# Finding a desired band gap among crystals that contain indium

This search covers 13 crystals that contain indium. We seek a band gap of 1.3 eV within 0.1 eV. Each candidate is calculated in turn with PBE in GPAW. Earlier calculations provide the following values of mean nearest-neighbour distance.

```
candidate      structure  mean nearest-neighbour distance (Å)
Al2InF9            P-3m1                               1.8515
Ga3InSb4              Pm                               2.7058
InB3N4             P-43m                               1.7161
In2ICl            P4/mmm                               3.3982
Al3InN4             P3m1                               1.9287
Al2InP3           Cmc2_1                               2.4132
Sc2AlInN4         P4/mmm                               2.1172
InBr           CsCl type                               3.4607
AlInAg2Te4           I-4                               2.7208
Al3In3Ni4           P2/m                               2.4803
VInC2             P6_3mc                               1.9662
In2SbAs           Pmn2_1                               2.7163
ScInSn      half-Heusler                               2.9985
```

Earlier results for crystals that contain indium show that a larger mean nearest-neighbour distance mostly goes with a smaller band gap. This guides the choice. The first candidate is Ga3InSb4. Its band gap comes out at 0.0 eV. Below the target, the search moves to a smaller mean nearest-neighbour distance and takes Sc2AlInN4 (2.1172 Å). This gives 0.9 eV. By a straight line through the last two points, the target lies near a mean nearest-neighbour distance of 1.8556 Å. We take Al2InF9, with 1.8515 Å, and obtain 5.3 eV. A straight line gives about 2.0930 Å for the mean nearest-neighbour distance. Among the remaining crystals, VInC2 (1.9662 Å) is nearest. The result is 0.5 eV. A linear estimate from the last two results points to a mean nearest-neighbour distance near 1.9471 Å. The closest remaining candidate is Al3InN4 (1.9287 Å). Its result is 1.3 eV. The tolerance is met. The search is complete after five runs.